Here the question is which of 13 crystals that contain gallium gives a mean nearest-neighbour distance of 2.654 Å. A deviation of 0.030 Å is allowed. The mean nearest-neighbour distance is calculated candidate by candidate, using PBE+D4 in CP2K. For each candidate, the mean atomic mass is known in advance. It is shown below.

```
candidate    structure  mean atomic mass (u)
GaIn2SbAs2       I-4m2                 95.16
Ga3SbAsP            Cm                 72.80
GaInSb2           P3m1                107.02
AlGa2SbAs2       I-4m2                 73.01
GaBAsN            P3m1                 42.37
Al2Ga2As3P          Cm                 56.14
AlGa2In3As6       P31m                 80.03
Li2AlGaO4           Pc                 21.82
Al3GaSb4         P-43m                 79.71
Al3GaInP5         Imm2                 42.04
AlGa2As2N         Imm2                 55.05
GaInTeSe           R3m                 97.78
GaInN2            P3m1                 53.14
```

For crystals that contain gallium, earlier results link two properties. When the mean atomic mass is higher, the mean nearest-neighbour distance is mostly larger. The search follows this trend. The first calculation is for Li2AlGaO4. It gives a mean nearest-neighbour distance of 1.844 Å. The result is below the target. A crystal with a higher mean atomic mass is needed. AlGa2In3As6 has a mean atomic mass of 80.03 u, and it gives 2.510 Å. A linear estimate from the last two results gives a mean atomic mass of about 92.62 u. GaIn2SbAs2 is nearest among those left. Its mean atomic mass is 95.16 u, and it gives 2.616 Å. A linear estimate points to a mean atomic mass of roughly 100.58 u. Of the remaining crystals, GaInTeSe is closest, with 97.78 u. The calculation gives 2.647 Å. The value lies within the tolerance. The crystal we wanted has been found.